Goal: find the number of layers at which GeSe (Pnma) has a band gap of 2.025 eV, within 0.010 eV. We use PBE0@PBE calculations in GPAW. Before these calculations, all structures had been relaxed with rev-vdW-DF2. Values are available at 1, 2, 3 and 4 layers. Other settings have no entries.

At 2 layers, the first run gives 2.116 eV.
This is above the target, and the direction is not yet known. The next run is at 4 layers and gives 1.925 eV.
Since the target lies between the runs at 2 layers and 4 layers, we try 3 layers. The result is 2.023 eV.
The result is within the tolerance, so no further run is needed.